# Finding the pressure that sets the minimum direct gap of ZrHf2TiO8 (Cm)

The minimum direct gap of ZrHf2TiO8 (Cm) should come to 3.605 eV, give or take 0.006 eV. We vary the pressure and compute the minimum direct gap with r2SCAN in VASP. The search is limited to 0, 2, 4 and 8 GPa. Runs at other settings are not possible.

A first calculation at 0 GPa returns 3.538 eV. After a first run at the end of the range that came out too low, only one direction is left. 4 GPa gives 3.602 eV. This is within the tolerance, so the search ends.